## Searching among films with (110) faces that contain scandium for a target density of states near the Fermi level

Using r2SCAN in the unnamed plane-wave code, we calculate the density of states near the Fermi level of 13 films with (110) faces that contain scandium one by one until a value of 1.04 states/eV per atom, within 0.03 states/eV per atom, is found. Earlier calculations provide the mean nearest-neighbour distance for every candidate. These values are collected below.

```
candidate         crystal structure                     film  mean nearest-neighbour distance (Å)
ScHfCu2(110)                 P4/mmm                    9.0 Å                                 2.63
La3Sc2InCu6(110)                  –   7 Å, Sc at the surface                                 2.82
Sc3AuRu2(110)                P4/mmm                    9.2 Å                                 2.71
ScInPdPt(110)                 F-43m                    6.9 Å                                 2.74
ScAl2GaP4(110)               P4/mmm                   12.9 Å                                 2.49
Sc2CN(110)                   P4/mmm                    9.2 Å                                 2.24
Sc2Ta2GaAs(110)                F222                   11.4 Å                                 2.71
Sc5As4Se(110)                  I4/m                    6.0 Å                                 2.61
Sc6As2S(110)                   C2/m                    7.0 Å                                 2.62
Sc5NiAg4(110)                P4/mmm                    9.3 Å                                 2.76
MgSc(110)                 CsCl type                   12.6 Å                                 3.08
Li5Sc2(110)                       –  11 Å, Sc at the surface                                 3.04
Sc5GeTe4(110)                  I4/m                   12.9 Å                                 2.76
```

Among films with (110) faces that contain scandium, a larger mean nearest-neighbour distance has mostly gone together with a higher density of states near the Fermi level in earlier results, and the choice of candidates is guided by this. The first candidate is ScAl2GaP4(110), with a density of states near the Fermi level of 0.29 states/eV per atom. With the result below the target, we continue with Li5Sc2(110), whose mean nearest-neighbour distance is larger at 3.04 Å. It gives 1.05 states/eV per atom. With this result, the crystal sought has been found, after two runs in total.